Screening crystals that contain lithium for a given maximum zone-centre phonon frequency without LO shift

Using UPET 0.3.1 with PET-OMat-S, we calculate the maximum zone-centre phonon frequency without LO shift of 13 crystals that contain lithium one by one until one comes to 560 cm⁻¹, within 10 cm⁻¹. Earlier calculations already provide the mean nearest-neighbour distance for every candidate, listed here.

```
candidate          mean nearest-neighbour distance (Å)
Li2FeCl4 (Cmmm)                                   2.50
Li2TiAu (P4/mmm)                                  2.68
Li4BrCl3 (R-3m)                                   2.61
LiAl2CuPd4 (R-3m)                                 2.61
NaLi2As (Heusler)                                 2.79
Li2GaInI6 (Fm-3m)                                 3.21
LiZn (Fd-3m)                                      2.67
LiSb2 (Cmcm)                                      3.02
Li3Ge2 (P4/mbm)                                   2.64
Li2ZnSi3 (P3m1)                                   2.51
LiAgGe2B2 (P-3m1)                                 2.32
LiTa3 (Pm-3n)                                     2.66
LiMgBi (P4/nmm)                                   2.92
```

Earlier results for crystals that contain lithium show that those with a larger mean nearest-neighbour distance mostly have a lower maximum zone-centre phonon frequency without LO shift. This guides the choice of candidates. Starting with NaLi2As, we obtain 318 cm⁻¹. This is too low, so the next candidate has a smaller mean nearest-neighbour distance: Li2FeCl4, with 2.50 Å. It gives 330 cm⁻¹. Since the value is below the target, we turn to LiAgGe2B2, with a smaller mean nearest-neighbour distance of 2.32 Å. It returns 657 cm⁻¹. The search ends without a match. From the results so far and the rule that guided the search, the wanted crystal should have a mean nearest-neighbour distance between 2.32 Å and 2.50 Å, but none of the untried candidates lies in that range. The closest result was that of LiAgGe2B2, at 657 cm⁻¹.